Finding a target effective hole mass among crystals of three elements

This section looks for an effective hole mass of 0.661 mₑ, within 0.050 mₑ, among 11 crystals of three elements. We compute the effective hole mass of each candidate separately, with LDA in SIESTA. A separate relaxation with PBEsol gave the crystal structures used here.

Earlier calculations provide the band gap for each candidate, as listed in the table.

```
candidate,structure,band gap (eV)
Li8Te3S,Pm-3m,2.436
Mg2ZnO3,P-3m1,3.165
Al2SbAs,R3m,0.430
Sc3In5N8,P-42m,1.322
Mg5CdO6,Cm,2.088
Zn4CdTe5,R3m,0.889
Al3GaSb4,P-4m2,0.828
Si3GeO8,C2/m,3.680
Ga2CdSe4,I-4,1.345
Al2CdS4,spinel,2.457
Li8TeS3,Pm-3m,2.327
```

Among crystals of three elements, earlier results link a larger band gap to a larger effective hole mass in most cases. This guides the search.

We start with Li8Te3S. The calculated effective hole mass is 0.488 mₑ.

Too low. The next candidate should have a larger band gap. Al2CdS4, at 2.457 eV, gives 0.665 mₑ.

This is the crystal that was looked for. The search took two runs.